The task was to find the share of Al replaced by Ti at which the Debye temperature of AlN (rock salt) reached 955.37 K, within 6.00 K. This was answered with calculations using PBEsol in Quantum ESPRESSO 7.5. Runs could be carried out only at 0, 25, 50, 75 and 100 %.

The first run, at 25 %, gave 1082.76 K. Because the value was too high and one run could not tell the direction, the next run was placed at 75 %. It gave 972.18 K. The last step went the right way but not far enough, so the next run was made further on, at 100 %. It gave 956.25 K. This met the requirement, and no further runs were made.